Using MACE-MPA-0 in MACE, runs at several settings of the pressure are made until the lattice parameter a of MgHgPb3Te5 (R3m) lies within 0.01 Å of 4.31 Å. Calculations are available only at 0, 2, 4 and 6 GPa.

The first run, at 0 GPa, gives 4.49 Å. It is known that pressure usually shortens the lattice parameters. With the value so far too high, the search moves to 2 GPa, which yields 4.42 Å. A linear estimate from the last two runs places the target near 5.1 GPa. The closest setting that can be run is 6 GPa, and it gives 4.31 Å. This run is within the tolerance, and the search concludes after three runs.